### Pressure needed for a given density in Sr2ZrNbO6 (P4/mmm)

For Sr2ZrNbO6 (P4/mmm), the aim is to locate the pressure at which the density equals 5.835 g/cm³ within 0.030 g/cm³. The runs below were done with PBEsol in SIESTA 5.4.2. For this question the available runs cover 0, 3, 6 and 12 GPa only.

The first run, at 12 GPa, gives 5.913 g/cm³. Given that pressure raises the density, a result that is too high calls for a move toward 6 GPa. The run there gives 5.749 g/cm³. No available setting reaches the target of 5.835 g/cm³ within the tolerance. It falls between the results of the neighbours 6 GPa and 12 GPa, of which 12 GPa, with 5.913 g/cm³, is the closer. Joining the two results with a straight line puts the target at approximately 9.1 GPa.